Matching a required maximum atomic spin moment within a set of crystals that contain palladium

The question considered is which of 17 crystals that contain palladium reaches a maximum atomic spin moment of 3.70 μB, with a tolerance of 0.20 μB. The maximum atomic spin moment is computed candidate by candidate, with PBE+U in VASP.

For reference, the volumes per atom of the candidates, taken from earlier calculations, are as follows.

| candidate | volume per atom (Å³) |
|---|---|
| GdTl2Pd9 (R-3m) | 18.55 |
| MnPd2O4 (I4_1/amd) | 12.48 |
| Gd2Pd3Si5 (Ibam) | 17.34 |
| CrPdAsO4 (C2/c) | 16.99 |
| Gd3GaPd5 (Imma) | 20.20 |
| Li2FePdF7 (Imma) | 13.11 |
| Eu12Pd6Ge (Im-3) | 31.84 |
| Eu2Ga10Pd (I4/mmm) | 20.49 |
| CrAgPdF6 (P-31c) | 13.87 |
| CrPd2O4 (spinel) | 12.18 |
| Eu9PdW4 (P6_3/mmc) | 31.88 |
| RbCoPdF5 (Imma) | 16.85 |
| KNiPdF5 (Imma) | 15.22 |
| KCoPdF5 (Imma) | 15.60 |
| EuGa3Pd (Cmcm) | 20.48 |
| Gd5In4Pd2 (Pbam) | 25.45 |
| V2PdO6 (R3) | 12.78 |

Earlier results for crystals that contain palladium show that those with a larger volume per atom mostly have a larger maximum atomic spin moment. This guides the choice of the next candidate.

The first calculation, for KCoPdF5, yields 2.77 μB. Too low, so the search moves to a larger volume per atom. GdTl2Pd9, with 18.55 Å³, gives 6.89 μB. A linear estimate from the last two results places the target near a volume per atom of 16.27 Å³. The closest remaining candidate is RbCoPdF5, at 16.85 Å³, which yields 2.77 μB. A straight line through the last two results puts the target at a volume per atom of about 17.23 Å³. Of the remaining candidates, Gd2Pd3Si5 comes nearest (17.34 Å³) and gives 6.91 μB. To bring the result down, a crystal with a smaller volume per atom is chosen, namely CrPdAsO4 at 16.99 Å³, and it yields 3.72 μB. As the result falls within the tolerance, this crystal is the one the search was for.